Finding the strain along [001] under uniaxial stress at which V2ZnO6 (C2/m) reaches a given effective hole mass

At what strain along [001] under uniaxial stress does the effective hole mass of V2ZnO6 (C2/m) reach 1.58 mₑ, to within 0.01 mₑ? We answer this with calculations using mBJ in VASP. The calculations were done on structures relaxed beforehand with a separate method, r2SCAN. The setting cannot be varied freely here, because results can be obtained at -2, -1, 0, +1 and +2 % and at no other values.

We begin at −2 % and obtain 1.49 mₑ. With the first setting taken from one end of the range, the value it gives is too low, and so the search can only continue in one direction. Moving on to 0 %, we obtain 1.51 mₑ. Since the last step helped but fell short, we go on to +2 %, which gives 1.64 mₑ. A linear estimate from the last two points puts the target at roughly +1.1 %, so the next run is at +1 %, the nearest setting we can use. It yields 1.58 mₑ. This is within the tolerance of the target, so the search ends here.